The question addressed here is at which pressure the band gap of Al3In2As3P2 (R3m) reaches 0.49 eV, within 0.02 eV, and calculations with the unnamed plane-wave code at the PBEsol level are used to answer it. Calculations are available only at 0, 2, 4 and 8 GPa, so the answer has to be drawn from these settings.

A calculation at 0 GPa provides the starting value of 0.83 eV.

A value that is too high at the very end of the range leaves only the settings on one side to be tried, and the search accordingly moved to 2 GPa, where the result was 0.76 eV.

The last two results, joined by a straight line, point to a setting of about 9.7 GPa. The nearest one, 8 GPa, gives 0.50 eV.

This lies within the tolerance, and the search ended there.